## FeCo2Ni3 (C2/m): the pressure at which a target lattice parameter c is reached

The question is at which pressure the lattice parameter c of FeCo2Ni3 (C2/m) reaches 4.835 Å, within 0.009 Å. It is answered by PET-OMat-S calculations in UPET 0.3.1. Runs may be carried out at 0, 5, 10 and 20 GPa, and at no other settings.

First, 0 GPa is tried. This gives 5.016 Å. It is known that pressure usually shortens the lattice parameters. With the current value too high, the search was therefore moved to 5 GPa, which gave 4.974 Å. A straight line through the last two runs reaches the target at about 21.5 GPa. The nearest available setting, 20 GPa, gives 4.834 Å. With this, the target of 4.835 Å is met within the tolerance, and the search is ended.

The table below lists every run described above, in the order in which it was performed.

```
pressure (GPa),c (Å)
0,5.016
5,4.974
20,4.834
```